The mean nearest-neighbour distance across crystals of 5 elements and how to locate a target value

We have 12 crystals of 5 elements and want one with a mean nearest-neighbour distance of 2.8873 Å, give or take 0.0400 Å. The mean nearest-neighbour distance is calculated with MACE-MPA-0+D3(BJ), using MACE, for one crystal at a time. The mean atomic mass of all candidates is known beforehand and is given in the table.

| candidate | mean atomic mass (u) |
|---|---|
| ZrHfTiSiO8 (I-4) | 39 |
| LiHfTiBiO6 (F-43m) | 54 |
| HfSiGe2N4O2 (P1) | 44 |
| Cd2Hg2TeSeS2 (Pm) | 112 |
| SrZrHfPbO6 (I-4) | 66 |
| Mg3ZnSi2Sn2O12 (R3) | 31 |
| MgZnGeSnO6 (R3) | 38 |
| LuAl2CNO (R-3m) | 45 |
| In3Sb3Te2SeS6 (Cm) | 82 |
| BaCaHfSnO6 (F-43m) | 57 |
| Al3Ga2InAs5P (Cm) | 62 |
| LiInBiSb7Te14 (Pm) | 124 |

The search is guided by a trend seen in earlier results for crystals of 5 elements, where a higher mean atomic mass mostly goes with a larger mean nearest-neighbour distance. We begin with Mg3ZnSi2Sn2O12, which gives 1.8892 Å. To bring the result up, we pick a crystal with a higher mean atomic mass, namely Cd2Hg2TeSeS2 at 112 u. The calculation gives 2.6154 Å. That is too low, so we turn to a crystal with a higher mean atomic mass: LiInBiSb7Te14, with 124 u. It gives 2.9968 Å. After three runs, the search ends without a match. The results so far, together with the rule that guided the search, place the wanted crystal at a mean atomic mass between 112 u and 124 u, but none of the untried candidates falls in that range. The closest result was that of LiInBiSb7Te14, at 2.9968 Å.